### Screening crystals of space group P4/nmm for a set value of formation energy

The task is to find, among 10 crystals of space group P4/nmm, one with a formation energy of -2.14 eV/atom within 0.09 eV/atom. The formation energy is calculated with PBE+U in VASP 6.6.1, candidate by candidate. The mean atomic mass of each candidate is already known:

| candidate | mean atomic mass (u) |
|---|---|
| EuPdRhGe2 | 101.31 |
| EuPt2Bi2 | 192.02 |
| GdPt2Sn2 | 156.97 |
| LiLaCrO4 | 37.41 |
| Li2CoOF2 | 21.13 |
| NaCo2BiO4 | 51.73 |
| Li2MnGeO5 | 24.60 |
| EuPt2As2 | 138.39 |
| EuCo4Ni6Si2 | 61.23 |
| Ba2CrO3F | 56.24 |

For crystals of space group P4/nmm, earlier results link a higher mean atomic mass mostly to a higher formation energy. The next candidate is chosen accordingly.

The first calculation, for NaCo2BiO4, gives -1.42 eV/atom. This is too high, so next is a crystal with a lower mean atomic mass: Li2MnGeO5, with 24.60 u. It gives -2.08 eV/atom. With the target, -2.14 eV/atom, met, this is the crystal sought. The search ends after two runs.